### Biaxial strain in the (0001) plane as a control parameter for the density of CaMg2N2 (P-3m1)

Aim of this experiment: find the biaxial strain in the (0001) plane that brings the density of CaMg2N2 (P-3m1) to 2.98 g/cm³ (tolerance 0.01 g/cm³). Method: PBEsol, as implemented in ABINIT. The runs can only be carried out at the following settings: -2.4, -1.6, -0.8 and 0 %.

We begin with -0.8 %, which yields 3.01 g/cm³.

Known from physics: stretching a crystal usually lowers its density. With the current value too high, the search moves to 0 % and obtains 2.98 g/cm³. This lies within the tolerance around the target of 2.98 g/cm³, so the search ends after two runs.